This search runs through 13 crystals that contain bismuth, one calculation at a time, until one has a minimum optical phonon frequency of 51.6 cm⁻¹, within 0.8 cm⁻¹. All calculations use r2SCAN+rVV10 in VASP. Previous calculations have established the volume per atom of every candidate. These values are collected in the following table.

```
candidate          volume per atom (Å³)
Bi2Te2S (R-3m)                   31.932
BiSbTe2S (R3m)                   30.921
ScBiTeSe2 (R3m)                  28.355
AlBiSb2 (P-4m2)                  35.588
BiTeCl (P6_3mc)                  33.065
BiAsTe2S (R3m)                   28.622
Pb2Bi2Se5 (P-3m1)                28.954
Bi2S3 (R-3m)                     26.145
PdBi2 (I4/mmm)                   24.713
AlGaBiP (Pmm2)                   25.359
BiSb3Te2Se4 (Cm)                 29.542
Bi2Se3 (R-3m)                    29.060
GeBi2Te4 (R-3m)                  32.679
```

For crystals that contain bismuth, earlier results suggest a useful rule: where the volume per atom is larger, the minimum optical phonon frequency is mostly lower. This helps decide which candidate to try.

For AlBiSb2, tried first, the minimum optical phonon frequency is 37.2 cm⁻¹. Since the value falls short, the search moves to BiSb3Te2Se4, whose volume per atom of 29.542 Å³ is smaller. It gives 40.0 cm⁻¹. This is too low, so the next candidate should have a smaller volume per atom: AlGaBiP, with 25.359 Å³. It gives 51.5 cm⁻¹. The value now falls within the accepted range around the target, so this is the crystal the search was after.